The question here is at which pressure the mean nearest-neighbour distance of Hg2PbP2 (P-4m2) reaches 2.7746 Å, within 0.0040 Å. I answered it with PET-MAD-S 1.6 calculations in UPET 0.3.1. Only a fixed set of settings could be run, namely 0, 1.5, 3 and 6 GPa.

A first run at 6 GPa resulted in 2.7435 Å.

It is known that pressure usually brings the atoms closer together. Because the current value was too low, this pointed to 3 GPa as the next setting, and the run there gave 2.7761 Å.

With this value inside the tolerance, I ended the search, having made two runs.

Interpolating between the runs, exactly 2.7746 Å would be reached at about 3.14 GPa.